# Lattice parameter a of Al2GaInN4 (P-42m) as a function of pressure

Using Quantum ESPRESSO with PBE, we search for the pressure that brings the lattice parameter a of Al2GaInN4 (P-42m) to 4.535 Å within 0.003 Å. The accessible settings are restricted to 0, 2.5, 5 and 7.5 GPa.

A first calculation at 0 GPa yields 4.598 Å. With the value too high, the next step follows from physics: pressure usually shortens the lattice parameters. Hence 5 GPa, giving 4.556 Å. A straight line through the last two runs reaches the target at about 7.5 GPa. The nearest available setting, 7.5 GPa, gives 4.537 Å. This satisfies the tolerance, and the search is complete after three runs.